To find a crystal with a maximum gap near the Fermi level of 0.52 eV, within 0.10 eV, among 12 point defects in crystals that contain germanium, the candidates are calculated successively with PBE in the unnamed code.

Earlier calculations provide the distance to the site's neighbours for every candidate, as given in the following table.

```
candidate,crystal structure,defect,mean distance to neighbours (Å)
ZrHfGe2O8,I-4,"Bi-doped, cell of 24 atoms",2.12
Ge3C5,P-43m,"Si-doped, cell of 64 atoms",1.90
In4SiGe3O14,R-3m,"Al-doped, cell of 44 atoms",1.92
Ge4Te3S,Cm,12.5% Ga,2.60
Si7Ge,P-43m,12.5% Ga,2.40
MgGeO3,R-3,"Ag-doped, cell of 40 atoms",2.27
HfGe5N8,Pm,"O-doped, cell of 28 atoms",1.96
SiGe5AsP5,–,"20% S, sheet",2.51
Si4Ge5Sn,I-4m2,"Al-doped, cell of 30 atoms",2.49
GeSnP4O14,P1,12.5% Si,1.63
Mg2SiGeO6,R3,"In-doped, cell of 40 atoms",2.13
Si2Ge,Cm,"Ga-doped, cell of 24 atoms",2.43
```

In earlier results for point defects in crystals that contain germanium, the distance to the site's neighbours and the maximum gap near the Fermi level mostly move in opposite directions, those with a larger distance to the site's neighbours having a smaller maximum gap near the Fermi level. This serves as a guide to the choice.

The search begins with In-doped Mg2SiGeO6, whose maximum gap near the Fermi level is calculated to be 3.67 eV. To lower the result, the search moves to a larger distance to the site's neighbours, selecting Ge4Te3S with 12.5% Ga (2.60 Å). The value obtained is 0.28 eV. A straight line through the last two results places the target at a distance to the site's neighbours of about 2.57 Å. Of the remaining candidates, SiGe5AsP5 with 20% S comes closest, with 2.51 Å, and gives 0.45 eV. With this value, the crystal meets the target of 0.52 eV and the search is complete after three runs.